Target: a maximum zone-centre phonon frequency without LO shift of 169 cm⁻¹ (within 20 cm⁻¹) among 12 crystals of three elements. Candidates are calculated one at a time with PBE using the unnamed code.

For every candidate the mean atomic mass is available beforehand:

| candidate | structure | mean atomic mass (u) |
|---|---|---|
| In2CS | R3m | 68.43 |
| Ge2SnC | P-6m2 | 69.00 |
| MgHfSi | P6_3/mmc | 76.96 |
| CoWSi2 | P4/mmm | 74.74 |
| EuPd2As2 | P4/mmm | 102.93 |
| ZrSiO4 | P2/c | 30.55 |
| Y5Si3B | P6_3/mcm | 59.96 |
| HfTiS4 | P-4m2 | 59.10 |
| YAlO3 | Imma | 32.78 |
| LiZnCu2 | P4/mmm | 49.85 |
| CuAg5Sn2 | Immm | 105.04 |
| Tl3AsSe3 | R3m | 132.14 |

Earlier results for crystals of three elements show that those with a higher mean atomic mass mostly have a lower maximum zone-centre phonon frequency without LO shift. This trend guides the choice of candidates, and it applies only to crystals of three elements.

A first calculation for Y5Si3B yields 387 cm⁻¹. The next candidate, EuPd2As2, has a higher mean atomic mass of 102.93 u and gives 205 cm⁻¹. A linear estimate through the last two points gives a mean atomic mass of about 111.43 u, so CuAg5Sn2, at 105.04 u, is next. It yields 165 cm⁻¹. With this result the crystal meets the target of 169 cm⁻¹, after three runs in all.